## Target density of Si (P6_3/mmc): search over share of Si replaced by Ge

The density of Si (P6_3/mmc) is to reach 5.351 g/cm³, within 0.100 g/cm³, by choice of the share of Si replaced by Ge. Runs use PBEsol in VASP. Calculations can be run at 0, 12.5, 50, 87.5 and 100 % only.

A first run at 50 % yields 3.942 g/cm³.

Too low. With one run the direction is unknown, so a second run is made at 100 %: 5.298 g/cm³.

This is within the tolerance. The search is complete after two runs.